Identifying a crystal with the required volume per atom from among crystals of space group P2 that contain molybdenum

The task is to find which of 10 crystals of space group P2 that contain molybdenum has a volume per atom of 16.1 Å³, to within 0.4 Å³. The volume per atom is calculated for one candidate at a time with PBE in VASP.

Known values of mean atomic mass for the candidates are as follows.

```
candidate   mean atomic mass (u)
Hf2TiMoSi8                 60.46
HfTiVMoO8                  41.77
AlCuMo2S8                  44.91
AlCuMo2Se8                 76.18
AlAgMo2O8                  37.90
TiVMoSi6                   40.36
CrMoSb4                   105.83
ZrHf2MoO8                  56.01
AlCuMo2O8                  34.20
NbAl4Mo                    49.46
```

The selection draws on earlier results for crystals of space group P2 that contain molybdenum, in which a higher mean atomic mass has mostly been accompanied by a larger volume per atom.

Starting with AlCuMo2Se8, the volume per atom comes out at 20.7 Å³. Being too high, this points towards a lower mean atomic mass. The candidate NbAl4Mo, with a mean atomic mass of 49.46 u, gives 16.2 Å³. This is the crystal sought, and the search ends after two runs.